The task is to find a pressure for HfTi3Si4 (Pmmm). At that pressure, the lattice parameter a should be 3.6898 Å, within 0.0020 Å. Calculations with PET-OMat-S in UPET answer this. The settings at which a calculation may be performed are restricted to 0, 2.5, 5 and 7.5 GPa.

At 0 GPa, the first run yields 3.7016 Å. So far the result was too high. It is known that pressure usually shortens the lattice parameters. That pointed to 2.5 GPa as the next setting. The run gave 3.6946 Å. A linear estimate puts the target near 4.2 GPa. The nearest setting available is 5 GPa. There the result is 3.6869 Å. Between 2.5 GPa and 5 GPa there is no other setting. The target, 3.6898 Å, falls between their results. Neither is close enough. The best result is 3.6869 Å, from 5 GPa. Interpolating linearly gives an estimate of about 4.1 GPa.